Target density within crystals of two elements

Among 15 crystals of two elements, one with a density of 15.7 g/cm³ within 0.5 g/cm³ is sought. AM05 calculations in Quantum ESPRESSO 7.5, one candidate at a time. Mean atomic mass, already known, for each candidate:

```
candidate           mean atomic mass (u)
Ta3Au (Pm-3n)                      185.0
NbP (I4_1md)                        61.9
MnAu (CsCl type)                   126.0
RuSi (rock salt)                    64.6
BaSe (rock salt)                   108.2
TaGe (P2_13)                       126.8
MnPt3 (Cu3Au type)                 160.0
BaO (rock salt)                     76.7
TaN (rock salt)                     97.5
Ta4N (Pm-3m)                       147.6
TiO2 (rutile)                       26.6
SiC (zinc blende)                   20.0
BaS (rock salt)                     84.7
V3Pb (Pm-3n)                        90.0
BaTe (rock salt)                   132.5
```

Previous results for crystals of two elements mostly pair a higher mean atomic mass with a higher density, and candidates are chosen accordingly.

First candidate: MnPt3, 18.4 g/cm³.

The result is too high, which points to a lower mean atomic mass. The next candidate is therefore BaTe, with a mean atomic mass of 132.5 u, and it gives 5.1 g/cm³.

Linear estimate for mean atomic mass: about 154.4 u. Next Ta4N, the nearest remaining at 147.6 u: 16.0 g/cm³.

This crystal is the one looked for, and the search ends here.